Finding the strain along [001] under uniaxial stress at which ScNbO4 (P2/c) reaches a chosen minimum direct gap

Calculations with r2SCAN+SOC in the unnamed plane-wave code are used to find out which strain along [001] under uniaxial stress brings the minimum direct gap of ScNbO4 (P2/c) to 3.972 eV, to within 0.009 eV. No settings other than -2, -1, 0, +1 and +2 % can be used in the calculations.

The first run, at +2 %, gives 3.956 eV. Since the first result was too low and it came from the setting at the very end of the range, the search had to move in the only direction left. This led to 0 %, which gave 4.044 eV. With the target between the results for 0 % and +2 %, the setting +1 % is tried next. It gives 4.001 eV. The target of 3.972 eV lies between the results for +1 % and +2 %, which are neighbouring settings, but neither result is within the tolerance. The closest is +2 %, with 3.956 eV. A straight line between the two results reaches the target at about +1.6 %.